**Adjusting the biaxial strain in the (0001) plane to obtain a chosen volume per atom for ZrB2 (P6/mmm)**

At which biaxial strain in the (0001) plane does the volume per atom of ZrB2 (P6/mmm) come to 9.982 Å³, within 0.030 Å³? This is determined here by calculations with AM05, carried out in ABINIT. Runs can be performed at -3.6, -2.4, -1.2 and 0 %, and at no settings in between.

A first calculation at 0 % returns 10.049 Å³.

At this point the result is too high. It is known that stretching a crystal usually gives it more volume. This points the search toward −1.2 %, where the value is 9.879 Å³.

Both neighbouring settings, −1.2 % and 0 %, miss the tolerance, although the target of 9.982 Å³ lies between their results. The search therefore reports 0 % as the closest, with 10.049 Å³. Interpolating linearly between the two results gives an estimate of about −0.5 %.